# Finding the thickness of a film with (110) faces that gives GaP (zinc blende) a chosen band gap

The aim of this experiment is to find the thickness of a film with (110) faces at which GaP (zinc blende) has a band gap of 1.469 eV, with a tolerance of 0.040 eV. The runs use r2SCAN+rVV10 in the unnamed plane-wave code. The possible settings for a run are limited to 3.9, 7.8, 11.7 and 15.6 Å, so the answer has to be found among these values.

The first run, at 15.6 Å, gives 1.329 eV. At the outer end of the range, the first run fell short of the target. This leaves one direction open, and the protocol continues with 7.8 Å. The value obtained there is 1.457 eV. This value satisfies the tolerance, so the protocol stops at this point.